The search covers 16 crystals that contain sulfur for a minimum direct gap of 1.30 eV, within 0.08 eV. Each candidate is run separately with PBE in Quantum ESPRESSO 7.5.

Each candidate's formation energy, taken from earlier calculations:

| candidate | formation energy (eV/atom) |
|---|---|
| MgCd5Se3S3 (P3m1) | −0.7482 |
| Zn5Pb2SeS6 (R3m) | −0.6225 |
| ZrTiS4 (P-4m2) | −1.1353 |
| SnPb4Se3S2 (R-3m) | −0.5342 |
| Y2Se2S (P-6m2) | −1.7284 |
| SnPb2TeS2 (I4mm) | −0.4183 |
| Cd2SeS (Cm) | −0.6246 |
| MgPb4Se4S (I4mm) | −0.6601 |
| Mg5Te2S3 (I-4m2) | −1.1707 |
| RbLiSO4 (P6_3) | −1.9000 |
| Zn3Se2S (P6_3mc) | −0.7259 |
| AlGaCu2S4 (P-3m1) | −0.5448 |
| Sc2SO2 (I4/mmm) | −2.8805 |
| TaTlS3 (Pnma) | −0.8092 |
| Cs2Zn3SN2 (P6/mmm) | −0.1368 |
| SnPb4SeS4 (R3m) | −0.5264 |

For crystals that contain sulfur, earlier results suggest that the minimum direct gap is mostly smaller where the formation energy is higher, so the choice follows the formation energy. The first candidate, AlGaCu2S4, gives 1.03 eV. To go up, the next choice is Zn3Se2S, whose formation energy of −0.7259 eV/atom is lower. It gives 1.31 eV. This is the crystal that was wanted, and the search ends.